Looking through crystals that contain hafnium for a suitable volume per atom

The task is to find which of 9 crystals that contain hafnium comes to a volume per atom of 10.678 Å³, allowing 0.500 Å³. The candidates are calculated with PBE in CP2K, one at a time. The table below lists the known mean atomic mass for each of the candidates.

```
candidate   structure  mean atomic mass (u)
Hf4SeS7           R3m                    85
Hf3GeO8          Cmmm                    61
HfSiO4       I4_1/amd                    45
HfTiSi2Ge2         P2                    71
HfPbSO2          Pmm2                    90
HfTi3O8          C2/m                    38
Hf2Si2SeS        P4mm                    87
HfO2           P6_422                    70
ZrHf4TiN4          Pm                    91
```

The choice of candidates was guided by a trend seen in earlier results for crystals that contain hafnium: those with a higher mean atomic mass mostly have a larger volume per atom.

1. The search starts with ZrHf4TiN4, which gives 13.580 Å³.
2. The result lies above the target, so Hf4SeS7 is tried next, as its mean atomic mass is lower (85 u). It gives 23.078 Å³.
3. The result for Hf4SeS7 moved away from the target, against the rule of thumb, so the mean atomic mass is not all that counts. The search goes on from here. Since the result is above the target, a crystal with a lower mean atomic mass is chosen next. This is HfTi3O8, whose mean atomic mass is 38 u, and it gives 11.145 Å³.

This is within the tolerance of the target, so this crystal is the one that was looked for.